# Crystals that contain silicon with a given elastic constant C12

Target: an elastic constant C12 of 42 GPa (within 4 GPa) among 12 crystals that contain silicon. Candidates are calculated one at a time with PBEsol using the unnamed plane-wave code. The table lists the volume per atom of every candidate, taken from earlier calculations.

```
candidate       structure  volume per atom (Å³)
BaPdSiGe2            I4mm                20.434
Si3Ge6SnPb2          P31m                25.571
Mg2SiGeSe6             R3                21.587
SiO2               rutile                 7.855
Hf2SiGeO8           I-4m2                11.191
Si4GeC5             I-4m2                10.635
Si7Sn5               P3m1                25.614
NbSi3N4             Pm-3m                 9.807
Cd2Si        antifluorite                21.462
Zr3Si3N8               R3                11.648
TiMoSi               P3m1                15.526
Mg2TiSiO6              R3                 9.488
```

Within crystals that contain silicon, earlier data link a larger volume per atom with a lower elastic constant C12 in most cases. This guides the choice, and the rule is not applied beyond crystals that contain silicon.

1. Zr3Si3N8 comes first and gives 119 GPa.
2. The result exceeds the target. Next is Mg2SiGeSe6, whose volume per atom is larger at 21.587 Å³, and it gives 54 GPa.
3. This is too high, so a crystal with a larger volume per atom is next: Si3Ge6SnPb2, with 25.571 Å³. It gives 44 GPa.

The search stops here, since this crystal meets the target. Total: three runs.